The question here is which of 15 crystals of space group R3m has a minimum direct gap of 0.70 eV, within 0.08 eV. I calculated the minimum direct gap for one candidate at a time with MS2 in VASP 6.6.1. Before these calculations, I relaxed the crystal structures with PBEsol. The mean atomic mass of each candidate is already known and is listed below.

| candidate | mean atomic mass (u) |
|---|---|
| Al5SbAs4 | 55.64 |
| Mg2Zn3O5 | 32.47 |
| Al2GaInN4 | 36.82 |
| BaCaTi2O6 | 36.91 |
| InAlSb2 | 96.33 |
| Ga3InP4 | 55.99 |
| Al2GaInP4 | 45.30 |
| GaAlP2 | 39.66 |
| YAgSeO | 72.94 |
| Au4PbP10 | 86.99 |
| LiCd5O3F5 | 50.86 |
| B5As2P3 | 29.68 |
| Y2Sc2GaN5 | 40.75 |
| LiGaTeS | 59.08 |
| SrCdNF | 58.26 |

Earlier results show a tendency among crystals of space group R3m: a higher mean atomic mass mostly goes with a smaller minimum direct gap. This served as a guide for the choice. A first calculation for Mg2Zn3O5 gave 1.26 eV. This is too high, so I turned to a crystal with a higher mean atomic mass: Al2GaInP4, whose mean atomic mass is 45.30 u. It gave 1.78 eV. Against expectation, Al2GaInP4 moved the value away from the target, and the mean atomic mass is therefore not the whole story. As the result was above the target, the next candidate needed a higher mean atomic mass. YAgSeO, with 72.94 u, gave 0.55 eV. To bring the value up, I chose SrCdNF, whose mean atomic mass is lower at 58.26 u. Its result was 0.71 eV. Its value matches the target of 0.70 eV within the tolerance, so this is the crystal I was looking for.